Of 10 crystals of space group P-3m1, I want the one whose density of states near the Fermi level is 0.25 states/eV per atom, within 0.01 states/eV per atom. Calculations with WC in Quantum ESPRESSO 7.5 are done for one candidate at a time. Structural relaxation was done beforehand with PBEsol. The mean atomic mass of each candidate is already known and is listed below.

```
candidate,mean atomic mass (u)
YAl2Ge2,58
ZrWN2,76
CaAl2Ge2,48
LaAl2Ge2,68
CuAu2,152
ZrMoN2,54
Co2PdSi6,44
In3Ni2,92
Co2NiSi6,38
Co2PtSi6,53
```

The choice is guided by earlier results for crystals of space group P-3m1. In these, crystals with a higher mean atomic mass mostly also have a higher density of states near the Fermi level.

CaAl2Ge2 is calculated first and gives 0.12 states/eV per atom.

Since the value is too low, a higher mean atomic mass is needed. In3Ni2 has 92 u and gives 0.34 states/eV per atom.

The last two results, on a straight line, call for a mean atomic mass near 74 u. ZrWN2 comes closest with 76 u and gives 0.28 states/eV per atom.

A linear estimate from the last two results gives a mean atomic mass of about 68 u. The closest remaining candidate is LaAl2Ge2 (68 u). Its result is 0.37 states/eV per atom.

The result for LaAl2Ge2 goes against the guide, so mean atomic mass cannot be the only factor. The search continues from here. Since the value is too high, a lower mean atomic mass is needed. Co2PtSi6 has 53 u and gives 0.24 states/eV per atom.

The search is complete after five runs, since this crystal is the one that was looked for.